Which of 12 point defects in crystals that contain gallium has a maximum gap near the Fermi level of 1.76 eV, within 0.07 eV? We calculate the maximum gap near the Fermi level with PBEsol in VASP, one candidate at a time. Here is the distance to the site's neighbours for each candidate, taken from earlier calculations.

```
candidate   crystal structure                                                               defect  mean distance to neighbours (Å)
GaN               zinc blende                                           Si-doped, cell of 32 atoms                            1.786
Al2GaIn4P7                R3m                                                             8.33% Zn                            2.355
GaIn4P5                  Imm2                                                               20% Se                            2.723
Al2GaIn3N6               P3m1                                           Sc-doped, cell of 36 atoms                            2.061
GaIn2P3                 I-4m2                                            O-doped, cell of 30 atoms                            2.264
Y2Sc3GaN6                P3m1                                           Sr-doped, cell of 48 atoms                            2.475
AlGa2N3                  P3m1                                            C-doped, cell of 48 atoms                            1.956
GaAlAs2                    Cm  Bi-doped, −0.8% biaxial strain in the (100) plane, cell of 32 atoms                            2.619
AlGaO3                     Cm                                                              5.56% N                            1.909
Ga2O3                    C2/m                                           Si-doped, cell of 30 atoms                            1.666
AlGaCu2O4               P-3m1                                           Sn-doped, cell of 32 atoms                            2.081
Al2Ga2SiO8                 Cm                                                              12.5% N                            1.873
```

We use a trend from earlier results. In point defects in crystals that contain gallium, the maximum gap near the Fermi level is mostly smaller when the distance to the site's neighbours is larger.

For Sc-doped Al2GaIn3N6, the first candidate, the maximum gap near the Fermi level is 0.43 eV.

Below the target. Next candidate: Si-doped Ga2O3, with a smaller distance to the site's neighbours of 1.666 Å. Result: 2.13 eV.

A straight line through the last two results reaches the target at a distance to the site's neighbours near 1.752 Å. The closest candidate still left is Si-doped GaN (1.786 Å), which gives 1.80 eV.

That matches the target. The search stops here.